### Which biaxial strain in its plane gives CrGeTe3 (single layer) the mean nearest-neighbour distance we want?

Using MACE-MPA-0 in MACE 0.3.16, I look for the biaxial strain in its plane at which the mean nearest-neighbour distance of CrGeTe3 (single layer) equals 2.6421 Å, within 0.0030 Å. You can choose among 0, +1, +2 and +4 %, since these are the settings at which runs can be done.

The first calculation is at 0 %. It gives 2.6164 Å. With the value too low, I look at what we know: stretching a crystal usually moves its atoms apart. This points me to +1 %, and that run gives 2.6237 Å.

A straight line through the last two runs reaches the target at about +3.5 %. The nearest setting available is +4 %, and it gives 2.6481 Å. The target lies between the results at +1 % and +4 %, so I try +2 %, which lies between them. It gives 2.6315 Å. The target of 2.6421 Å falls between the results of the neighbouring settings +2 % and +4 %, and neither lies within the tolerance. So I end without a match and note +4 % as the closest, with 2.6481 Å. Drawing a straight line between the two results, I estimate about +3.3 %.